Calculations with PBE+D3(BJ) in GPAW 26.7.0 are carried out at several settings of strain along [100] under uniaxial stress in order to determine where the band gap of BPO4 (I222) reaches 5.866 eV, within 0.030 eV. Runs can be carried out at -1.5, 0, +1.5 and +3 % only.

An initial calculation at −1.5 % yields 6.195 eV. With the first run placed at the limit of the range and its value above the target, the choice of direction is fixed. The workflow proceeds to +1.5 %, for which the result is 5.876 eV. The deviation from 5.866 eV is within the tolerance. The search is therefore complete after two runs.